This section records a search among 14 crystals that contain barium for one with an effective hole mass of 2.0 mₑ, with a tolerance of 0.1 mₑ. Candidates are calculated one after another with r2SCAN using GPAW. Values of the minimum direct gap for all candidates, obtained in earlier calculations, are collected in the table below.

```
candidate           minimum direct gap (eV)
Ba2HfTiO6 (Fm-3m)                      2.85
BaMnSbF (P4/nmm)                       1.13
BaTi2SnO6 (Amm2)                       2.25
Ba2SrSi6N2O12 (P3)                     5.60
BaSrCdP2 (Cmc2_1)                      1.24
Ba2TaBiO6 (Fm-3m)                      3.00
Ba2AgSb (Heusler)                      0.82
BaCdAsF (P4/nmm)                       1.32
BaLiSb (P-6m2)                         1.03
BaTiAl2O6 (R32)                        1.97
BaCaTi2O6 (Amm2)                       2.81
Ba3Ti2PbO9 (Cmmm)                      2.21
BaClF (P4/nmm)                         5.96
Ba2TiPbO6 (Fm-3m)                      2.05
```

Earlier results for crystals that contain barium show that those with a larger minimum direct gap mostly have a larger effective hole mass. This trend, which holds for crystals that contain barium, guides the choice of candidates. The first candidate is Ba2HfTiO6, with an effective hole mass of 1.2 mₑ. The result is below the target, which points to a crystal with a larger minimum direct gap. Ba2SrSi6N2O12, whose minimum direct gap is 5.60 eV, gives 2.0 mₑ. This is the crystal sought, as its value is close enough to 2.0 mₑ.